**Finding the biaxial strain in the (0001) plane that gives SnPb2I6 (P-3m1) a chosen maximum zone-centre phonon frequency without LO shift**

This search asks which biaxial strain in the (0001) plane gives SnPb2I6 (P-3m1) a maximum zone-centre phonon frequency without LO shift of 141.67 cm⁻¹, with a tolerance of 0.70 cm⁻¹. The answer comes from a series of calculations with rVV10 in the unnamed plane-wave code. Only -1.5, 0, +1.5 and +3 % are available as settings for the runs, and any answer must be chosen from among them.

We begin with a first run at 0 %, which gives 136.92 cm⁻¹.

That lies below the target, and one run alone cannot tell us the direction. A second run at +1.5 % gives 132.19 cm⁻¹.

If we draw a straight line through the two most recent results, it meets the target near -1.5 %. We therefore run at -1.5 %, the closest available setting, and get 141.72 cm⁻¹.

The result lies within the tolerance, which means the search is finished. Reaching 141.67 cm⁻¹ took three runs.

The table below lists every run described above, in the order in which we carried them out.

| strain (%) | max. phonon at Γ, no LO shift (cm⁻¹) |
|---|---|
| 0 | 136.92 |
| 1.5 | 132.19 |
| -1.5 | 141.72 |